Among 12 crystals that contain cadmium, we seek one with a band gap of 6.323 eV (within 0.200 eV). Candidates are calculated singly, with r2SCAN0 in VASP 6.6.1, until one meets this. All structures had first been relaxed with PBEsol, and the calculations were then done on them. The candidates, with their known mean atomic mass, are listed in the following table.

| candidate | mean atomic mass (u) |
|---|---|
| Ta2Cd2O7 (Fd-3m) | 63.52 |
| CsCdBr3 (P6_3/mmc) | 97.01 |
| Mg3CdF8 (Pmmm) | 28.11 |
| CdO (zinc blende) | 64.20 |
| Zn3CdSe4 (P-43m) | 78.05 |
| CdSe (wurtzite) | 95.69 |
| CdHg4S5 (R3m) | 107.51 |
| CdHg4Te5 (R3m) | 155.28 |
| Zn2Cd2TeSe2S (P3) | 84.15 |
| MnCdTe2 (Cm) | 105.64 |
| CdF2 (fluorite) | 50.14 |
| ZnCdGeO4 (Imma) | 44.92 |

For crystals that contain cadmium, previous results indicate that the band gap is mostly smaller where the mean atomic mass is higher. The search makes use of this when choosing the next crystal. For the first candidate, CdSe, the band gap comes out at 2.617 eV. That is too low, so the next candidate is a crystal with a lower mean atomic mass: Mg3CdF8, whose mean atomic mass is 28.11 u. It gives 8.357 eV. From the last two results, a straight line suggests a mean atomic mass of about 52.06 u. The remaining candidate closest to this is CdF2 (50.14 u), giving 6.415 eV. Since this agrees with 6.323 eV, the crystal sought has been found, after three runs.